I want to find which of 12 crystals that contain sulfur has a density of 6.502 g/cm³, within 0.200 g/cm³. I calculate the density for one candidate at a time with PBE in VASP.

Known beforehand for all candidates: the mean atomic mass, as follows.

```
candidate,structure,mean atomic mass (u)
Mg3PbS4,R3m,51.04
MgPb2SeS2,Immm,96.97
Cd2SeSO8,Amm2,38.65
SrLiB3S6,Cc,29.03
GaInS3,R-3,56.14
K4GeCS6,P-62m,36.12
InS,Pnnm,73.44
Na3PS4,I-42m,28.52
CrFeS2,P-3m1,42.99
KLiS,P6_3/mmc,26.03
MgAlGaS4,R3m,35.61
SnPb2S3,I4/mmm,104.88
```

I go by a trend among crystals that contain sulfur: a higher mean atomic mass usually comes with a higher density.

Candidate 1 is InS. Result: 4.671 g/cm³.

Too low. I moved to SnPb2S3, whose mean atomic mass is higher (104.88 u), and got 6.594 g/cm³.

This is within tolerance, so the search ends here after two runs.